## Screening of crystals that contain magnesium for a chosen volume per atom

I wanted to find which of 9 crystals that contain magnesium has a volume per atom of 9.33 Å³, within 0.60 Å³, calculating the volume per atom for one candidate at a time with AM05 in SIESTA.

The candidates and their known mean atomic mass are as follows.

\begin{tabular}{lrr}
\hline
candidate & structure & mean atomic mass (u) \\
\hline
MgHg2Te3 & P3m1 & 135 \\
BaMg2P2 & P-3m1 & 50 \\
Mg2SiGeO6 & R3 & 25 \\
SrMg2N2 & P4mm & 33 \\
MgAg3 & Cu3Au type & 87 \\
MgZn2O3 & C222\_1 & 34 \\
Mg4GePb & P4/mmm & 63 \\
Mg4PNCl2 & I-4m2 & 27 \\
Mg4SiGeO8 & P3m1 & 23 \\
\hline
\end{tabular}

For crystals that contain magnesium, earlier results show that a higher mean atomic mass mostly goes with a larger volume per atom, and I choose the next candidate on that basis.

1. Starting candidate: MgAg3, result 17.27 Å³.
2. The result is above the target. Next came BaMg2P2, with a lower mean atomic mass of 50 u, which gave 24.96 Å³.
3. The result for BaMg2P2 moved away from the target, against the rule of thumb, so mean atomic mass alone does not settle the matter. I continued the search. To bring the value down, I picked Mg2SiGeO6, with a lower mean atomic mass (25 u), and got 9.37 Å³.

This is the crystal the search was meant to find, and no further candidates need checking.